### Films with (100) faces screened by band gap

Task: among 11 films with (100) faces, find one with a band gap of 2.5 eV (tolerance 0.1 eV). Method: PBEsol, in VASP 6.6.1, one candidate per run.

Mean nearest-neighbour distance of the candidates, from earlier calculations:

| candidate | crystal structure | film | mean nearest-neighbour distance (Å) |
|---|---|---|---|
| Sn3PbO8(100) | Cmmm | 6.8 Å | 2.0296 |
| Ga2AsP(100) | Pmn2_1 | 5.9 Å | 2.3656 |
| YAgSb2(100) | P4/nmm | 8.6 Å | 2.8838 |
| SnSiO4(100) | I-4 | 5.3 Å | 1.7072 |
| Ta2WMo2(100) | C2/m | 13.0 Å | 2.6434 |
| CaPd2SbAs(100) | – | 9 Å, Sb at the surface | 2.6044 |
| CdSeO4(100) | Pmn2_1 | 6.6 Å | 1.7557 |
| CsCSN(100) | Pnma | 7.9 Å | 1.7844 |
| LaCo2B2(100) | I4/mmm | 7.1 Å | 2.1108 |
| WMo3N2(100) | Imm2 | 4.2 Å | 2.0817 |
| Ga5As3P2(100) | Imm2 | 3.9 Å | 2.3303 |

Among films with (100) faces, a larger mean nearest-neighbour distance has mostly gone with a smaller band gap in earlier results. The choice of candidate follows this trend.

For Ga2AsP(100), the first candidate, the band gap is 0.2 eV.

Since the last result is too low, the next candidate has a smaller mean nearest-neighbour distance: CdSeO4(100), at 1.7557 Å, giving 2.3 eV.

The result falls short of the target. Next: SnSiO4(100), whose mean nearest-neighbour distance is smaller (1.7072 Å). Result: 2.5 eV.

This meets the target of 2.5 eV, so the search ends with this crystal.